HfCo2Si2 (I4/mmm): finding the share of Si replaced by Ge that gives the wanted volume per atom

We want the volume per atom of HfCo2Si2 (I4/mmm) to be 13.07 Å³, give or take 0.04 Å³. The setting we change is the share of Si replaced by Ge. Each run is an N12 calculation in VASP 6.6.1. Pick from 0, 25, 50, 75 and 100 %. Those are the only settings we can run.

First run: at 0 %, we get 12.98 Å³. Since the first setting was at the end of the list and gave a value that is too low, the remaining settings all lie on one side. We take 50 %. The result is 13.41 Å³.

One result at 0 % and one at 50 % bracket the target. So we go to 25 %, in between. It gives 13.19 Å³. So no setting hits the target. The target, 13.07 Å³, falls between the results for 0 % and 25 %, two neighbouring settings, but both miss by more than the tolerance. The best we have is 0 %, which gives 12.98 Å³. A straight line between the two results would reach the target near 11 %.